The aim is to find the biaxial strain in the (100) plane at which Nb2CN (Pmm2) has a volume per atom of 11.205 Å³, to within 0.030 Å³. The runs use SevenNet-l3i5 in SevenNet. Only the settings -2, -1, 0, +1 and +2 % are available, so the search is limited to these values.

Run one is at −1 %. It gives 11.350 Å³. The current value is too high. From physics, stretching a crystal usually gives it more volume. That points us to −2 %, and the run gives 11.191 Å³. That meets the target: at −2 % the value is 11.191 Å³. This took two runs.